Among 10 crystals of three elements, which one has a shear modulus of 23 GPa, within 2 GPa? To answer this, we calculate the shear modulus with SevenNet-0 in SevenNet, one candidate after another. For each candidate, the volume per atom has already been calculated. We collect these values here.

```
candidate	structure	volume per atom (Å³)
Fe2Ni5Pt	Pmmm	11.6
AlCo3Cu4	P3m1	11.9
CsBaH3	cubic perovskite	26.6
Si3Ge2Sn	P3m1	23.5
Ta4NbC5	R-3m	11.3
NiCu2Sn	Pmmn	13.7
GdY2Fe9	R3m	15.2
TaAlCo2	P4/mmm	13.0
SnCO4	P2	11.3
MgGeO3	R32	10.0
```

For crystals of three elements, earlier results indicate that the volume per atom and the shear modulus tend to move in opposite directions. This informs which candidate to try. We begin with MgGeO3. The result is 86 GPa. Too high. We move to a larger volume per atom and select Si3Ge2Sn, with 23.5 Å³. There the value is 24 GPa. With this result the target is met. The search ends here.